This search asks at which pressure BPO4 (I-4) reaches a band gap of 10.29 eV, within 0.01 eV. VASP 6.6.1 with mBJ supplies the values. Before these calculations, the crystal structures were relaxed with PBEsol. The available runs use 0, 1.5, 3 and 4.5 GPa, and nothing lies in between.

The search begins at 0 GPa, which gives 10.20 eV.

The search starts at the end of the available range, but the value there is too low. As a result, every remaining candidate lies on one side, and 3 GPa comes next. It yields 10.26 eV.

A linear estimate gives about 4.5 GPa. Since 4.5 GPa is the nearest available setting, we run it and get 10.29 eV.

This meets the target of 10.29 eV within the tolerance, after three runs in total.